The biaxial strain in the (001) plane at which the strain normal to the plane of Sr2HfTiO6 (Pmm2) reaches 2.745 %, within 0.200 %, is sought by calculations with PBEsol in VASP 6.6.1. Calculations can be carried out at -2.4, -1.2, +1.2 and +2.4 % and at no other settings.

A value of 1.138 % results from the initial run at −1.2 %. The value obtained so far is too low. Since a crystal that is stretched in a plane usually gets thinner across it, −2.4 % was run next, and 2.820 % was obtained. The target of 2.745 % is thereby met within the tolerance. No further runs are needed.